The question here is at which pressure the lattice parameter a of GeSiC2 (P3m1) reaches 3.1370 Å, within 0.0020 Å. We'll answer it with HSE06 calculations in VASP. Keep in mind that the choices are 0, 2, 4 and 8 GPa. We can't do a run at any other setting.

Our first run is at 0 GPa, and it comes out at 3.1456 Å. The value so far is too high, and we know that pressure usually shortens the lattice parameters. That points us to 4 GPa, which gives 3.1267 Å. A linear estimate based on the last two runs says about 1.8 GPa. The nearest setting we have is 2 GPa, giving 3.1358 Å. That's within the tolerance of the target, so we can stop here.